Using the unnamed code with BLYP, candidates among 11 crystals with the zinc-blende structure are calculated one by one until one has a lattice parameter a of 6.3196 Å, within 0.0800 Å.

Listed below is the mean atomic mass of every candidate, known in advance.

| candidate | mean atomic mass (u) |
|---|---|
| AlAs | 51 |
| GaAs | 72 |
| HgS | 116 |
| ZnSe | 72 |
| MgS | 28 |
| GaSb | 96 |
| GaN | 42 |
| AlN | 20 |
| BeSe | 44 |
| BN | 12 |
| CdSe | 96 |

For crystals with the zinc-blende structure, earlier results link a higher mean atomic mass with a larger lattice parameter a in most cases. Candidates are picked with this in mind.

For AlN, taken first, the lattice parameter a is 4.4256 Å. To bring the value up, CdSe is chosen (mean atomic mass 96 u, higher). Result: 6.3186 Å. Close enough to 6.3196 Å, so this crystal is the answer. Stopped after two runs.